Problem: at which strain along [100] under uniaxial stress does the volume per atom of GaCuAsBr (I2_12_12_1) reach 24.806 Å³, within 0.008 Å³? We answer this with PBE calculations in GPAW. Calculations are available only at the following settings: -2.25, -1.5, -0.75 and 0 %.

To start, we try 0 %, which gives 24.904 Å³. The value so far is too high. Because stretching a crystal usually gives it more volume, the next setting should lie on the side this indicates, so we try -1.5 %. It gives 24.803 Å³. That value lies close enough to the target of 24.806 Å³, and the search stops after two runs.